In this exercise I search 10 crystals that contain aluminium for an elastic constant C13 of 75.8 GPa, within 4.0 GPa, calculating one candidate at a time with PET-OMat-S in UPET.

The table below lists the volume per atom of each candidate, taken from earlier calculations.

\begin{tabular}{lrr}
\hline
candidate & structure & volume per atom (Å³) \\
\hline
TiNbAl2Co4 & R-3m & 12.850 \\
Al2SnPbO6 & P4/mmm & 10.778 \\
AlHgSbS & R3m & 28.727 \\
AlB2AsP2 & I-4m2 & 15.318 \\
VMnCrAlO6 & R3 & 10.192 \\
AlGaSbP3 & P3m1 & 24.000 \\
AlIn3SbAs3 & R3m & 29.705 \\
YAl2Ga4AsN8 & I-4m2 & 12.742 \\
Al2CuAsTe2 & I-4m2 & 26.405 \\
ZrHfAlN3 & P3m1 & 10.894 \\
\hline
\end{tabular}

In earlier results for crystals that contain aluminium, the volume per atom and the elastic constant C13 mostly move in opposite directions: a larger volume per atom usually means a lower elastic constant C13. I let this guide the search. The first candidate is ZrHfAlN3, and its elastic constant C13 comes out as 124.0 GPa. I need a lower value, so I go to a crystal with a larger volume per atom. For AlGaSbP3, with 24.000 Å³, I get 24.7 GPa. A straight line through the last two results puts the target at a volume per atom of about 17.256 Å³. Of the candidates left, AlB2AsP2 comes nearest (15.318 Å³), and it gives 74.1 GPa. This is the crystal I was after, which ends the search.